Goal of this workflow: among 12 crystals that contain manganese, find one whose net spin moment per atom is within 0.070 μB of 0.385 μB. The candidates are calculated one at a time in VASP at the r2SCAN level. The geometries going into these calculations come from a prior relaxation with PBE. The table below lists the density of states near the Fermi level of each candidate, taken from earlier calculations.

| candidate | DOS within 0.2 eV of the Fermi level (states/eV per atom) |
|---|---|
| MnCuP (P4/nmm) | 0.173 |
| Mg2MnB6 (C2/m) | 0.204 |
| MnFe6Pt (Cmmm) | 0.560 |
| MnCo3 (P-6m2) | 0.712 |
| Mn2PbSb (P-6m2) | 0.370 |
| MnSn (P4/mmm) | 0.762 |
| MnCoNi2 (Pmmm) | 0.537 |
| MnNi6Pt (P4/mmm) | 1.022 |
| MnO (P4_2/mmc) | 0.448 |
| MnCo7 (Cmm2) | 0.889 |
| Y2MnFeO6 (Fm-3m) | 0.232 |
| MnAl3O6 (R3) | 0.433 |

Earlier results for crystals that contain manganese show that those with a higher density of states near the Fermi level mostly have a larger net spin moment per atom. This guides which candidate to try next.

First up is MnSn. The calculation gives a net spin moment per atom of 1.897 μB. That is too high, so we move to a crystal with a lower density of states near the Fermi level: Y2MnFeO6, at 0.232 states/eV per atom. It gives 0.700 μB. The result is above the target. Next is MnCuP, whose density of states near the Fermi level is lower at 0.173 states/eV per atom, and it comes out at 0.000 μB. Going by a straight line through the last two points, the target should sit at a density of states near the Fermi level of about 0.205 states/eV per atom. The best match still available is Mg2MnB6, with 0.204 states/eV per atom. Its result is 0.370 μB. This is the crystal we were looking for, and the search ends here.